Which of the crystals that contain niobium meets a target maximum zone-centre phonon frequency without LO shift

Here we search 13 crystals that contain niobium for a maximum zone-centre phonon frequency without LO shift of 184 cm⁻¹, to within 20 cm⁻¹. Each candidate is calculated in turn with PET-MAD-S 1.6, using UPET.

Earlier calculations already give the bulk modulus of each candidate:

```
candidate   structure  bulk modulus (GPa)
Nb6BiSb          Pm-3              148.18
NbMo2            Fmmm              160.36
Ti2NbCN2       I4/mmm              260.87
Nb4P3C           P3m1              190.10
TaNbCN         P4/mmm              247.55
HfTa2Nb3C6         Cm              249.31
Nb2W2CN          P4mm              266.16
Ti2NbWO8         Imm2              229.30
Ti2NbMoN4        Cmmm              270.90
TaNbRu2        P4/mmm              194.42
ZrTi2Nb2N5        R3m              239.66
Zr7Nb2          P-6m2               97.22
NbAl2Ru3        P-3m1              210.88
```

For crystals that contain niobium, earlier data suggest the bulk modulus and the maximum zone-centre phonon frequency without LO shift mostly rise together: a higher bulk modulus usually means a higher maximum zone-centre phonon frequency without LO shift. This steers the search. We start with NbMo2. Its maximum zone-centre phonon frequency without LO shift comes out at 209 cm⁻¹. Too high, so the next pick has a lower bulk modulus. That is Nb6BiSb, at 148.18 GPa, and it comes out at 224 cm⁻¹. The value for Nb6BiSb drifted away from the target despite its bulk modulus. So bulk modulus is not all that matters, and the search carries on. To lower the result, the search moves to a lower bulk modulus, choosing Zr7Nb2 (97.22 GPa). Its result is 197 cm⁻¹. That is a match, which ends the search after three runs.